### Finding the biaxial strain in the (001) plane at which TiO2 (I4_1/amd) reaches a chosen minimum direct gap

Using VASP with MS2, several runs were made to find the biaxial strain in the (001) plane at which TiO2 (I4_1/amd) has a minimum direct gap of 2.775 eV, allowing a difference of 0.010 eV. A separate method, PBEsol, was used to relax the crystal structures before these calculations were made. No settings other than -1.6, -0.8, 0, +0.8 and +1.6 % can be used in the calculations.

At 0 %, the first calculation gives 2.862 eV. The result lies above the target, but with only one run it is not clear which way to move. A second run at +0.8 % gives 2.814 eV.

The last two results suggest, using a straight line, that the target lies at about +1.45 %. The run at +1.6 %, the nearest available setting, gives 2.773 eV. The result is within the tolerance, so the search is complete after three runs.